# Crystals that contain indium screened for a target band gap

This entry records the search for a crystal, among 10 crystals that contain indium, with a band gap of 0.871 eV, within 0.050 eV. The band gap is calculated with PBEsol in Quantum ESPRESSO 7.5, one candidate at a time. The structural parameters on which these values rest were obtained in an earlier relaxation with LDA.

For all candidates, the mean atomic mass is available in advance, as shown below.

| candidate | mean atomic mass (u) |
|---|---|
| InCuPd (P3m1) | 94.9 |
| Ga4InN5 (R3m) | 46.4 |
| YSc3In2N6 (C2/m) | 44.8 |
| ScInCu2O4 (C2/m) | 43.9 |
| InSb (zinc blende) | 118.3 |
| Al5InSb6 (P31m) | 81.7 |
| Y3InN4 (R-3m) | 54.7 |
| In4Ag3 (I4/mmm) | 111.8 |
| GaInSb2 (P-4m2) | 107.0 |
| Al2InP3 (I-4m2) | 43.6 |

The search is guided by earlier results for crystals that contain indium: in these, a higher mean atomic mass is mostly accompanied by a smaller band gap. The initial calculation, for Al2InP3, returns 1.426 eV. Too high, so InCuPd is tried next, with a higher mean atomic mass of 94.9 u. Its result is 0.000 eV. A linear estimate from the two most recent results places the target near a mean atomic mass of 63.6 u. The closest remaining candidate is Y3InN4 (54.7 u), which yields 0.839 eV. The result is within the tolerance, and the search ends with this crystal.